To find the pressure that gives ZrSi2O6 (C222) a volume per atom of 16.074 Å³ (within 0.050 Å³), I ran a series of PET-OMAD-S calculations in UPET. Only the following settings can be run: 0, 1.5, 3, 4.5 and 6 GPa.

I started at 0 GPa, which gives 17.117 Å³. Here it helps to recall that pressure lowers the volume per atom. The value is currently too high, so the next run uses 1.5 GPa and gives 16.859 Å³. A linear estimate based on the last two runs suggests 6.1 GPa. The closest setting is 6 GPa, and the calculation there gives 16.062 Å³. That is within tolerance of the target, so the search stops here.